# Finding a crystal with a chosen minimum direct gap among crystals of the CdI2 type

In this example we had 8 crystals of the CdI2 type and wanted to find one with a minimum direct gap of 0.858 eV, within 0.100 eV. We calculated the minimum direct gap with PBE+D3(BJ) in the unnamed plane-wave code, one candidate at a time. Before starting, we collected the mean nearest-neighbour distance of every candidate from earlier calculations, as shown in the following table.

| candidate | mean nearest-neighbour distance (Å) |
|---|---|
| HfSe2 | 2.67 |
| SnSe2 | 2.73 |
| HfO2 | 2.11 |
| SnS2 | 2.58 |
| HfS2 | 2.54 |
| ZrS2 | 2.56 |
| ZrO2 | 2.12 |
| CdCl2 | 2.65 |

Our choice was guided by earlier results for crystals of the CdI2 type. In those, a larger mean nearest-neighbour distance had mostly come with a smaller minimum direct gap.

The first candidate was HfS2, and its minimum direct gap came out as 1.789 eV.

This was too high, so next we chose a crystal with a larger mean nearest-neighbour distance: HfSe2, whose mean nearest-neighbour distance is 2.67 Å. It gave 1.377 eV.

The result was above the target. We therefore picked SnSe2, with a larger mean nearest-neighbour distance of 2.73 Å, and got 0.822 eV.

This crystal met the target of 0.858 eV within the tolerance, so we stopped.